We want the strain along [001] under uniaxial stress at which SrNb2PbO6 (P4/mmm) has a uniaxial stress of 2.482 GPa. A tolerance of 0.500 GPa is allowed. The runs use PBE in VASP. Only -2, -1, +1 and +2 % can be used as settings.

At −2 %, the first run gives −5.682 GPa. The value so far is too low. Since more stretching needs more tensile stress, the next setting is −1 %. It gives −2.643 GPa. From the last two runs, a linear estimate gives about +0.7 %. The closest setting we can use is +1 %. This gives 2.346 GPa. This is within the tolerance. The search ends after three runs.